### Search for the pressure that gives Si5Ge2Sn (P3m1) the wanted lattice parameter a

Using UPET 0.3.1 with PET-OMat-S, a series of runs for Si5Ge2Sn (P3m1) was made to locate the pressure that gives a lattice parameter a of 3.9567 Å to within 0.0050 Å. Only the settings 0, 2, 4 and 6 GPa were accessible in the calculations.

Starting at 6 GPa, the calculation yields 3.8899 Å.

Given that pressure usually shortens the lattice parameters, and that the value so far is too low, the next setting is 2 GPa. It gives 3.9562 Å.

Since this is within the tolerance, no further runs are needed, and the search is complete after two runs.